### Screening films that contain gallium for a given ionisation energy

Among 13 films that contain gallium, we look for one whose ionisation energy is 4.95 eV, to within 0.04 eV. Each candidate is calculated separately with SCAN, using GPAW. The crystal structures were not relaxed with the same method. That step had already been done with PBEsol.

The following table gives the band gap for each candidate, as obtained in earlier calculations.

```
candidate         crystal structure                    film  band gap (eV)
GaBAs2(11-20)                   R3m                   7.4 Å          0.842
Ga2SbP(110)                       –  8 Å, Sb at the surface          0.230
GaAlN2(11-20)                  P3m1                   9.4 Å          2.817
Al2GaAs3(11-20)                P3m1                   4.0 Å          2.017
GaCuSe2(110)                  I-42d                  11.9 Å          1.171
Al2GaAsP2(11-20)               P3m1                   7.8 Å          1.475
Ga2AsP(11-20)                   R3m                   3.9 Å          1.932
GaAs(110)               zinc blende                   4.0 Å          1.762
GaP(110)                zinc blende                   9.6 Å          1.200
GaAgSe2(110)                  I-42d                   8.4 Å          1.742
Ga2InN3(10-10)                    –  8 Å, In at the surface          0.550
GaIn2As3(100)                 I-4m2                   8.4 Å          1.084
AlGa2P3(100)                   Imm2                   3.9 Å          2.258
```

Among films that contain gallium, a larger band gap has mostly gone together with a higher ionisation energy in earlier results. This helps us decide which candidate to try next. The calculation for AlGa2P3(100) comes first and gives 6.01 eV. That lies above the target, so we look for a smaller band gap. The choice is Ga2InN3(10-10), whose band gap is 0.550 eV, and the result is 4.97 eV. Since this falls within the tolerance, this crystal is the answer, found after two runs.